Effect of pressure on the Fermi velocity of LaY (WC type), with a target value in view

At which pressure does the Fermi velocity of LaY (WC type) reach 2.858 ×10⁵ m/s, within 0.030 ×10⁵ m/s? I answer this with LDA calculations in GPAW 26.7.0. I can run calculations only at the following settings: 0, 2, 4 and 8 GPa.

Run one, at 0 GPa: 2.670 ×10⁵ m/s. My first run used the setting at one end of the range, and its result came out too low. That leaves only settings on one side, so I ran 4 GPa next, which gives 2.996 ×10⁵ m/s. From a straight line through the last two points, the target lies at roughly 2.3 GPa. I use 2 GPa and get 2.847 ×10⁵ m/s. That is within the tolerance, so the search ends here.